Which of 11 crystals that contain indium has a mean nearest-neighbour distance of 2.046 Å, within 0.030 Å? We calculate the mean nearest-neighbour distance for one candidate at a time with PBEsol in SIESTA 5.4.2. The candidates and their known mean atomic mass are as follows.

| candidate | structure | mean atomic mass (u) |
|---|---|---|
| Al2InN3 | Immm | 35.1 |
| AlGa3InAs4P | Cm | 68.2 |
| Sc2In3N5 | R-3m | 50.4 |
| Ga2In2GeTe5 | R3m | 108.0 |
| Sc2AlInN4 | P4/mmm | 36.0 |
| Ga3InAs2N2 | Fmm2 | 62.7 |
| ScZnInO4 | R3m | 41.3 |
| Al5In | P2/m | 41.6 |
| InBSb2 | P3m1 | 92.3 |
| Sc3InC | Pm-3m | 52.3 |
| AlInSbAs | Pm | 84.6 |

Earlier results for crystals that contain indium link the two properties: a higher mean atomic mass usually means a larger mean nearest-neighbour distance. We use this to choose.

The first candidate is Ga2In2GeTe5. Its mean nearest-neighbour distance comes out as 2.979 Å. This lies above the target. We move to a lower mean atomic mass and pick Sc2AlInN4 (36.0 u). It gives 2.108 Å. The value is too high. Next comes Al2InN3, whose mean atomic mass is lower, at 35.1 u. It gives 2.056 Å. This is the crystal we looked for.